At what biaxial strain in the (001) plane does the mean nearest-neighbour distance of Mg3Zn4Se4S3 (Imm2) come to 2.4133 Å, within 0.0020 Å? This is settled by calculations with VASP using PBEsol. It should be kept in mind that the available settings are limited to -4.5, -3, -1.5 and 0 %.

Starting at 0 %, one obtains 2.4182 Å. The result so far was too high, and since stretching a crystal usually moves its atoms apart, the next run used -3 %, which gave 2.3998 Å. Drawing a straight line through the last two points suggests roughly -0.8 %, so the run is made at the nearest setting, -1.5 %, which yields 2.4089 Å. The target of 2.4133 Å falls between the results for -1.5 % and 0 %, two neighbouring settings, and since neither is within the tolerance, the search concluded without a match. The closest result is that of -1.5 %, at 2.4089 Å, while a straight line between the two points meets the target at about -0.8 %.